### The maximum zone-centre phonon frequency without LO shift of Co2SiGe (P2_1) as a function of strain along [001] under uniaxial stress

We want to find the strain along [001] under uniaxial stress at which the maximum zone-centre phonon frequency without LO shift of Co2SiGe (P2_1) comes to 440 cm⁻¹, to within 1 cm⁻¹, and use PET-MAD-S 1.6+D3(BJ) calculations in UPET 0.3.1 for this purpose. It is worth keeping in mind that the runs are limited to a fixed set of settings, namely -1.2, 0, +1.2 and +2.4 %.

We start at 0 % and obtain 434 cm⁻¹.

This value lies below the target. One run alone does not tell us in which direction to go, so we try -1.2 % next and obtain 440 cm⁻¹.

This result is close enough to the target of 440 cm⁻¹, and the search stops after two runs.